Calculations with PBEsol+D3 in SIESTA are used to find the biaxial strain in the (001) plane at which the volume per atom of Li6HS2I (C2) equals 16.746 Å³ to within 0.050 Å³. Within this work, runs are possible at -3, -1.5, 0, +1.5 and +3 % and at no other settings.

With 0 % as the first setting, the result is 17.211 Å³.
It is known that stretching a crystal usually gives it more volume. With the present value too high, the next run therefore uses -1.5 %, which yields 16.963 Å³.
Linear estimation from the last two runs gives about -2.8 %. Of the available settings, -3 % lies nearest, and it yields 16.736 Å³.
This is within the tolerance, so the search ends here.